Calculations with r2SCAN in VASP were used to find the share of Ga replaced by Al that brings the volume per atom of GaP (zinc blende) to 20.48 Å³ within 0.01 Å³. Calculations are available only at 0, 25, 50, 75 and 100 %.

Starting at 0 %, the calculation gives 20.28 Å³.

An end setting was used first and its value is too low. Only one side is left to search, and 25 % comes next, with 20.34 Å³.

The last two results, connected by a straight line, meet the target at about 83 %. At 75 %, the closest available setting, the result is 20.44 Å³.

From a straight line through the previous two runs, the target is expected at about 95 %. The next run was therefore made at 100 % and gives 20.48 Å³.

This is within the tolerance, and the search ends after four runs.